Question: at which biaxial strain in the (001) plane does the density of AlAs (zinc blende) reach 3.71 g/cm³, within 0.01 g/cm³? The answer is obtained from MACE-MPA-0 calculations in MACE. Calculations are available only at -3, -2, -1 and 0 %.

At 0 %, the calculation yields 3.62 g/cm³. The result is too low. The next setting, −1 %, was taken on the side indicated by the fact that stretching a crystal usually lowers its density. It gave 3.65 g/cm³. By a linear estimate from the two latest runs, the target lies at about −3.0 %. The run is made at −3 %, the nearest possible setting, and gives 3.71 g/cm³. The value of 3.71 g/cm³ at −3 % lies within the tolerance, and the search ends after three runs.